### Selecting from crystals that contain silver by effective hole mass

Which of 12 crystals that contain silver reaches an effective hole mass of 0.284 mₑ, within 0.030 mₑ? To answer this, the effective hole mass is computed with r2SCAN in VASP for one candidate at a time.

As a starting point, the workflow draws on earlier calculations of the band gap, listed here for every candidate.

```
candidate              band gap (eV)
Ag2HgSiTe3Se (Cm)               0.45
Rb2YAgCl6 (Fm-3m)               4.25
Al2CuAgTe4 (Aem2)               0.61
CsKScAgCl6 (F-43m)              3.58
Ag3Bi2SbS6 (P-3m1)              0.43
CdAg2SiTe4 (I-42m)              0.63
ZnAg2SiTe4 (I-4)                1.06
CsRbAgBiCl6 (F-43m)             2.16
Cs2AgBiI4Br2 (I4/mmm)           1.22
Cs2InAgCl2F4 (I4/mmm)           2.64
MgAg2SnSe4 (I-4)                0.74
ScAgO2 (R-3m)                   2.52
```

Since, among crystals that contain silver, the effective hole mass has mostly been larger where the band gap is larger, the workflow takes this into account when choosing the next candidate.

Starting the search, CdAg2SiTe4 is calculated first and gives 0.201 mₑ. This is too low, so the next candidate should have a larger band gap. The choice is MgAg2SnSe4, whose band gap is 0.74 eV, and it gives 0.308 mₑ. The result matches the target of 0.284 mₑ within the tolerance, so the search stops with this crystal.